The maximum zone-centre phonon frequency without LO shift across crystals of four elements: finding a match to a target

The task is to find, among 10 crystals of four elements, a crystal whose maximum zone-centre phonon frequency without LO shift is 790.66 cm⁻¹ to within 20.00 cm⁻¹. Candidates are computed one by one with PBE in VASP.

From earlier calculations, the candidates have these values of bulk modulus:

\begin{tabular}{lr}
\hline
candidate & bulk modulus (GPa) \\
\hline
InBPN (P3m1) & 125.07 \\
Zr2TiSiO8 (I-4m2) & 194.84 \\
MgZnSeS (P3m1) & 54.35 \\
AlGa2In2As5 (R3m) & 55.61 \\
ScAl2GaN4 (Pm) & 169.16 \\
Al2InSb2As (Cm) & 49.16 \\
Li4PbSe2I2 (P4/mmm) & 23.25 \\
AlGa5As2P4 (P3m1) & 65.44 \\
CoIrSiGe (P2\_1) & 167.86 \\
ZnCdHgS3 (Cm) & 56.97 \\
\hline
\end{tabular}

In earlier results for crystals of four elements, candidates with a higher bulk modulus have mostly had a higher maximum zone-centre phonon frequency without LO shift, which points the search in a useful direction.

We start with ZnCdHgS3, whose maximum zone-centre phonon frequency without LO shift comes out as 295.00 cm⁻¹.

Since this falls short, we choose a candidate with a higher bulk modulus, namely ScAl2GaN4 (169.16 GPa). Its result is 697.08 cm⁻¹.

The value is below the target, so we turn to a crystal with a higher bulk modulus. For Zr2TiSiO8, at 194.84 GPa, the result is 918.92 cm⁻¹.

It is worth recording where this search finishes. The bounds on the bulk modulus are 169.16 GPa and 194.84 GPa, fixed by the results so far and by the guiding rule, and no untried crystal falls between them. The best we managed was 697.08 cm⁻¹, for ScAl2GaN4, after three runs in total.